We look for a crystal among 13 silicon-doped crystals with a substitution energy of 1.0 eV, to within 0.1 eV. Each run covers one candidate, with PET-OMat-S in UPET 0.3.1. The table lists the change in volume per atom of each candidate as obtained in earlier calculations.

```
candidate  crystal structure                                                              defect  change in volume (%)
Al5Cu2                   P-1                                          Si-doped, cell of 35 atoms                 -0.51
GaInCu2O4              P-3m1                                          Si-doped, cell of 32 atoms                 -1.48
GaInSbAs                P3m1                                          Si-doped, cell of 36 atoms                  0.12
CdGeO3                  R-3c                                          Si-doped, cell of 40 atoms                 -1.53
In4PN3                 P-43m                                          Si-doped, cell of 32 atoms                  0.77
Al4CoNi3               Im-3m                                          Si-doped, cell of 32 atoms                 -0.59
Mg6GaSb                 Pmm2                                          Si-doped, cell of 32 atoms                 -1.61
Sc3In2N5                R-3m                                          Si-doped, cell of 30 atoms                 -3.03
FeNi3             Cu3Au type                                          Si-doped, cell of 32 atoms                  0.10
Al4Sb2AsP                R3m                                          Si-doped, cell of 32 atoms                  0.74
Al5GaAs6                P3m1                                          Si-doped, cell of 48 atoms                 -0.13
Al4As3P                  R3m  Si-doped, +3% biaxial strain in the (0001) plane, cell of 32 atoms                 -0.34
ZnS                      R3m                                          Si-doped, cell of 40 atoms                  0.80
```

Earlier results for silicon-doped crystals show that those with a larger change in volume per atom mostly have a higher substitution energy. This guides the choice.

Starting with Si-doped Al4Sb2AsP, we obtain a substitution energy of 1.5 eV. Since the value is too high, we pick Si-doped GaInSbAs, whose change in volume per atom is smaller at 0.12 %. The result is 1.1 eV. With the target, 1.0 eV, met, this is the crystal sought. The search ends after two runs.